Which of these 16 films that contain tungsten has a density of states near the Fermi level of 0.40 states/eV per atom, within 0.03 states/eV per atom? We calculate the density of states near the Fermi level one candidate at a time, using PBE in VASP.

The candidates and their mean nearest-neighbour distance, as found in earlier calculations, are as follows.

| candidate | crystal structure | film | mean nearest-neighbour distance (Å) |
|---|---|---|---|
| WMoSi3Ge(110) | P4mm | 9.2 Å | 2.55 |
| WO2(001) | P4_2/mnm | 5.4 Å | 1.92 |
| W5Mo(010) | Cmmm | 6.7 Å | 2.70 |
| Cu5W(10-10) | P6_322 | 11.7 Å | 2.53 |
| PtW2Si2Ge(010) | – | 8 Å, Pt at the surface | 2.63 |
| TaW2Mo2(010) | Fmm2 | 4.5 Å | 2.60 |
| HfW(100) | Cmmm | 11.7 Å | 2.78 |
| TiW2(100) | Fmmm | 6.3 Å | 2.63 |
| WP(100) | – | 9 Å, P at the surface | 2.45 |
| IrW(001) | Pmma | 19.4 Å | 2.73 |
| GaW4S8(001) | F-43m | 4.9 Å | 2.34 |
| W3P2C(100) | – | 9 Å, C at the surface | 2.31 |
| NbWMo(010) | Fmm2 | 4.6 Å | 2.62 |
| NbW2(001) | I4/mmm | 14.5 Å | 2.72 |
| WMoSb2(11-20) | P-6m2 | 7.1 Å | 2.54 |
| ZrHfWN3(010) | Imm2 | 8.9 Å | 2.18 |

In earlier results for films that contain tungsten, mean nearest-neighbour distance and density of states near the Fermi level mostly rise together. A larger mean nearest-neighbour distance points to a higher density of states near the Fermi level. The next candidate is picked on that basis. We start with NbWMo(010). Result: 1.09 states/eV per atom. The result is above target. We move to a smaller mean nearest-neighbour distance and pick ZrHfWN3(010) (2.18 Å). Result: 0.38 states/eV per atom. This crystal fits the target 0.40 states/eV per atom. The search ends here, after two runs.